## A crystal with the wanted minimum direct gap among films that contain lanthanum

The question is which of 8 films that contain lanthanum has a minimum direct gap of 5.47 eV, within 0.20 eV. I calculate the minimum direct gap with HSE06 in the unnamed code, one candidate at a time. Earlier calculations give the mean nearest-neighbour distance for each candidate, listed below.

| candidate | crystal structure | film | mean nearest-neighbour distance (Å) |
|---|---|---|---|
| LaAs2(001) | P2_1/c | 15.2 Å | 2.666 |
| La2MgHfO6(11-20) | R-3 | 5.7 Å | 2.058 |
| LaTaO4(110) | Cmc2_1 | 11.4 Å | 1.983 |
| La2SeNF(010) | C2/m | 8.1 Å | 2.399 |
| LaBiTeO2(100) | I4mm | 6.1 Å | 2.437 |
| LaBiO4(001) | C2/c | 8.3 Å | 2.109 |
| LaNbO4(110) | C2/c | 14.6 Å | 1.944 |
| LaZnPO(100) | P4/nmm | 8.0 Å | 2.329 |

The choice follows a trend from earlier results for films that contain lanthanum: a larger mean nearest-neighbour distance mostly comes with a smaller minimum direct gap.

The first candidate is La2MgHfO6(11-20), with a minimum direct gap of 5.00 eV.

The result falls short, so a crystal with a smaller mean nearest-neighbour distance comes next. For LaTaO4(110) (1.983 Å) I get 5.63 eV.

LaTaO4(110) comes out at 5.63 eV, close enough to 5.47 eV, after two runs.